Which of 11 crystals that contain calcium has a mean nearest-neighbour distance of 2.147 Å, within 0.040 Å? We calculate the mean nearest-neighbour distance for one candidate at a time with r2SCAN in the unnamed code.

Below, the candidates are listed with their known mean atomic mass.

```json
[
  {"candidate": "Ba2CaPb3O9", "structure": "P-3m1", "mean atomic mass (u)": 72.02},
  {"candidate": "Ca2TiSnO6", "structure": "P4/mmm", "mean atomic mass (u)": 34.27},
  {"candidate": "SrCaSb", "structure": "I4/mmm", "mean atomic mass (u)": 83.15},
  {"candidate": "Ba4CaZr5O15", "structure": "Cmmm", "mean atomic mass (u)": 51.42},
  {"candidate": "CaGaC", "structure": "P4/nmm", "mean atomic mass (u)": 40.60},
  {"candidate": "Ca3Nb2O8", "structure": "C2/m", "mean atomic mass (u)": 33.39},
  {"candidate": "SrCaLiPt", "structure": "Cm", "mean atomic mass (u)": 82.43},
  {"candidate": "Sr2CaGa3Sn3H3", "structure": "R3", "mean atomic mass (u)": 65.30},
  {"candidate": "Ca3Ag3SbP2", "structure": "P-62m", "mean atomic mass (u)": 69.73},
  {"candidate": "Ca2Sb", "structure": "I4/mmm", "mean atomic mass (u)": 67.31},
  {"candidate": "Ca3CdF8", "structure": "Pm-3m", "mean atomic mass (u)": 32.05}
]
```

Within crystals that contain calcium, earlier results show that the mean nearest-neighbour distance is mostly larger when the mean atomic mass is higher. Candidates are chosen with this in mind.

We start with SrCaSb and obtain a mean nearest-neighbour distance of 3.351 Å. The result exceeds the target. We pick a crystal with a lower mean atomic mass, Ca3Nb2O8 at 33.39 u, and obtain 1.944 Å. A straight line through the last two results puts the target at a mean atomic mass of about 40.57 u. Of those left, CaGaC comes nearest (40.60 u), and it gives 2.125 Å. This crystal meets the target of 2.147 Å, and the search stops here.